For PdPtSi (P-62m), we search for the biaxial strain in the (0001) plane that gives a density of 12.735 g/cm³ within 0.007 g/cm³. The calculations use r2SCAN+SOC in the unnamed code. Calculations are possible at -1.5, -1, -0.5 and 0 % and at no intermediate or further settings.

We start at 0 % and obtain 12.679 g/cm³. The value so far is too low. Since stretching a crystal usually lowers its density, the next run moves to -1 %, which gives 12.748 g/cm³. The target falls between the results for -1 % and 0 %. We calculate at -0.5 %, which lies in that interval, and obtain 12.712 g/cm³. Neither -1 % nor -0.5 % gives a result within the tolerance, although the target of 12.735 g/cm³ lies between them and no setting exists in between. The nearest result belongs to -1 %, with 12.748 g/cm³, and a straight line through both results meets the target at approximately -0.82 %.

For reference, the table below collects every run from the preceding paragraphs in chronological order.

| strain (%) | density (g/cm³) |
|---|---|
| 0 | 12.679 |
| -1 | 12.748 |
| -0.5 | 12.712 |